This section finds the biaxial strain in the (001) plane at which the strain normal to the plane of PbTiO3 (P4mm) comes to 7.9 %, within 0.6 %, using calculations with SevenNet-l3i5+D3(BJ) in SevenNet 0.13.0. Calculations are available only at -2, -1, +1 and +2 %.

The first run, at +2 %, gives −4.4 %. So far the value is too low. It is known that a crystal that is stretched in a plane usually gets thinner across it, and this points to +1 % as the next setting. The calculation there gives −2.6 %. The value came closer but not close enough, so the search continues further, at −2 %. It gives 7.8 %. This meets the target of 7.9 % within the tolerance, which ends the search.